Out of 9 crystals of space group Cmmm, we want the one with a density of 5.65 g/cm³, give or take 0.10 g/cm³. Each candidate gets its own WC run in SIESTA.

For each candidate we already know the mean atomic mass. Here it is:

```
candidate   mean atomic mass (u)
LiAg2Br3                      77
BaSr2Ti3O9                    40
TiGeO4                        31
BaSr2Zr3O9                    49
NbRe3                        163
Al3In                         49
BaSr2Hf3O9                    66
HfGeO4                        53
TiNb7N8                       51
```

Earlier results for crystals of space group Cmmm show a pattern. Those with a higher mean atomic mass mostly have a higher density. We use that to pick the next candidate.

We start with TiGeO4. Its density comes out at 5.06 g/cm³. The value is too low, so we move to a higher mean atomic mass. We take BaSr2Ti3O9 (40 u) and get 5.51 g/cm³. That's below the target. We go for a higher mean atomic mass: BaSr2Zr3O9, with 49 u. Result: 5.66 g/cm³. That matches 5.65 g/cm³. This is the one. It took three runs.